Matching a set band gap within crystals of three elements

The target is a band gap of 1.623 eV, with a tolerance of 0.200 eV, among 11 crystals of three elements. Each candidate is calculated in turn with HSE06 in the unnamed plane-wave code. These calculations start from structures that had already been relaxed with r2SCAN.

The mean atomic mass is already known for every candidate and is listed below.

```
candidate  structure  mean atomic mass (u)
TiSi3O8        I-42d                  21.7
TaNbAl6       P4/mmm                  54.5
BaZn3Ga         I4mm                  80.6
ScBN2            R3m                  20.9
ZnCdO2        Pmn2_1                  52.4
AlBiO3           R3c                  56.8
CdZnS2        Pmn2_1                  60.5
ScAuC         P6_3mc                  84.6
HfSF2         P4/mmm                  62.1
CaAg2Ge2      I4/mmm                  80.2
Ga7As5P2         R3m                  66.0
```

For crystals of three elements, earlier results suggest that the band gap is mostly smaller where the mean atomic mass is higher. Candidates are chosen with this in mind. Starting with ScBN2, the calculation gives 3.647 eV. The result exceeds the target. Moving to a higher mean atomic mass, the next candidate is TaNbAl6 (54.5 u), which gives 0.000 eV. That is too low, so a crystal with a lower mean atomic mass comes next: TiSi3O8, with 21.7 u. It gives 6.005 eV. By a linear estimate from the last two results, the target corresponds to a mean atomic mass of about 45.6 u. Among those left, ZnCdO2 is nearest with 52.4 u. It gives 1.613 eV. That makes it the crystal sought, and the search stops after four runs.